The question here is which share of Si replaced by Ti brings the lattice parameter c of SiO2 (P3_121) to 6.3158 Å, within 0.0400 Å. We answer it with MACE-MPA-0 calculations in MACE 0.3.16. Only 0, 33.3, 66.7 and 100 % are available as settings for the runs.

The search opens at 0 %, with a result of 5.5188 Å. The opening run sat at one end of the range of settings, and its value was too low. With only one direction left to explore, we move to 33.3 %, which produces 5.7284 Å.

The result moved toward the target without reaching it. A run further on, at 66.7 %, gives 5.9791 Å. This is closer, but not there yet. The next run goes further, to 100 %, and gives 6.3122 Å. That is close enough, and the search ends.